On the biaxial strain in the (100) plane required for a given density of BaSrTi2O6 (P4/mmm)

This section seeks the biaxial strain in the (100) plane that brings the density of BaSrTi2O6 (P4/mmm) to 5.62 g/cm³ within 0.01 g/cm³, using a series of rigid-ion Morse calculations in LAMMPS 22 Jul 2025. The set of settings at which calculations were possible is limited to -2.4, -1.2, 0, +1.2 and +2.4 %.

Calculated at +2.4 %, the value is 5.43 g/cm³.

The value obtained so far is too low. Since stretching a crystal usually lowers its density, the next run uses +1.2 %, which gives 5.49 g/cm³.

A straight line through the last two results reaches the target at about −1.4 %. The nearest available setting is −1.2 %, which gives 5.62 g/cm³.

With 5.62 g/cm³ at −1.2 %, the target of 5.62 g/cm³ is reached within the tolerance after three runs in total.

The complete sequence of runs is given in the table that follows, beginning with the earliest.

```json
[
  {"strain (%)": 2.4, "density (g/cm³)": 5.43},
  {"strain (%)": 1.2, "density (g/cm³)": 5.49},
  {"strain (%)": -1.2, "density (g/cm³)": 5.62}
]
```